We want the biaxial strain in the (001) plane that brings the density of Si3Ge3Sn4 (Imm2) to 5.002 g/cm³. A deviation of up to 0.008 g/cm³ is accepted. The runs use GFN1-xTB, in tblite. Runs are only possible at -4.5, -3, -1.5 and 0 %.

The first run is at -3 %. It gives 4.942 g/cm³. The current value is too low. It is known that stretching a crystal usually lowers its density. This points towards -4.5 %, which gives 4.998 g/cm³. The target is met, so the search finishes.